This section seeks the pressure for which CaAg2S2 (P-3m1) attains a density of 5.75 g/cm³, allowing a deviation of 0.06 g/cm³. The density is calculated with HSE06 using VASP. Runs were possible at 0, 5, 10 and 20 GPa only, and the discussion below is confined to these settings.

Beginning at 0 GPa, the first run returns 5.08 g/cm³.

At 10 GPa, the calculation gives 5.74 g/cm³. This setting was selected because the preceding value was too low and because pressure raises the density. This lies within the tolerance, and the search therefore ends after two runs.